Which of 11 crystals that contain mercury has a maximum zone-centre phonon frequency without LO shift of 338.37 cm⁻¹, within 8.00 cm⁻¹, is determined by calculating the maximum zone-centre phonon frequency without LO shift for one candidate at a time with LDA in CP2K 2026.2.

The table below lists the volume per atom of each candidate, taken from earlier calculations.

```
candidate	volume per atom (Å³)
ZnHg3S4 (Amm2)	23.13
ZnHg3Te4 (Amm2)	32.24
HgS (P6_3mc)	24.79
Hg2SeS (R-3m)	21.06
Rb2HgSnTe4 (I-42m)	33.80
LaHg (CsCl type)	27.74
HgSnTeSe (Pm)	26.57
Hg2PbTe2S (P3m1)	33.08
ZnHgSe2 (P6_3mc)	24.83
ZnCdHgS3 (P3m1)	22.52
HgPbI4 (R-3m)	36.73
```

The choice is guided by earlier results for crystals that contain mercury, in which a larger volume per atom mostly came with a lower maximum zone-centre phonon frequency without LO shift.

The first candidate is ZnHgSe2, with a calculated maximum zone-centre phonon frequency without LO shift of 236.28 cm⁻¹. As the last value lies below the target, ZnCdHgS3, with a smaller volume per atom of 22.52 Å³, follows. It yields 335.60 cm⁻¹. This is the crystal that was looked for. The search is concluded after two runs.